We search 8 crystals of space group P4_2/mnm for a volume per atom of 16.9 Å³. The tolerance is 0.3 Å³. Candidates are calculated one after the other with LDA in VASP 6.6.1. The table lists the mean atomic mass of each candidate, which is already known.

```
candidate  mean atomic mass (u)
Ga3Ir                    100.35
Zn3Ir                     97.09
WO2                       71.95
TiO2                      26.62
MgC2                      16.11
BN                        12.41
TaO2                      70.98
ZnO                       40.69
```

In earlier results for crystals of space group P4_2/mnm, a larger volume per atom mostly comes with a higher mean atomic mass. Candidates are chosen with this in mind. First, BN: the volume per atom is 6.0 Å³. Below the target, the search moves to a higher mean atomic mass and takes Ga3Ir (100.35 u). This gives 17.0 Å³. This is the crystal sought. In total, two runs were made.